Finding the biaxial strain in the (001) plane at which TaNbAs2 (Imm2) reaches a target in-plane stress

We determine at what biaxial strain in the (001) plane the in-plane stress of TaNbAs2 (Imm2) comes to 3.796 GPa within a tolerance of 0.700 GPa. The calculations are carried out with PET-OMat-S in UPET. Only the settings -2.4, -1.2, +1.2 and +2.4 % are admissible in the runs, which means that the search proceeds over these values alone.

The search opens with a run at -2.4 %, which gives -7.736 GPa.

As the current result is too low and more stretching needs more tensile stress, the search continues on the side this indicates, with +1.2 %. That run gives 3.607 GPa. That is close enough to the target, so the search stops at this point, having taken two runs.